### Solving for the share of Sc replaced by Al at which Sc3InO6 (Cm) reaches a target effective electron mass

The target is an effective electron mass of 0.62 mₑ for Sc3InO6 (Cm), within 0.01 mₑ. The setting to vary is the share of Sc replaced by Al. Each run uses PBEsol in VASP. The search is limited to the settings 0, 33.3, 66.7 and 100 %.

A run at 66.7 % comes first. It returns 0.41 mₑ. The result falls short of the target. We need a second point to see the trend. At 33.3 %, the value is 0.47 mₑ.

The last step went the right way but not far enough. So the next run is at 0 %, further on. It gives 0.62 mₑ. The target of 0.62 mₑ is met within the tolerance. The search stops here.